The question here is which biaxial strain in the (001) plane brings the volume per atom of TiSi2 (Fddd) to 14.40 Å³ within 0.04 Å³, and we address it with PBEsol in VASP. Runs were possible at 0, +1.2, +2.4 and +3.6 % and at no other settings, which limits the question to these points.

We begin at 0 %, which yields 13.80 Å³.

The value so far was too low. Because stretching a crystal usually gives it more volume, the next run used +2.4 %, which gave 14.38 Å³. This lies within the tolerance, so the search ends here.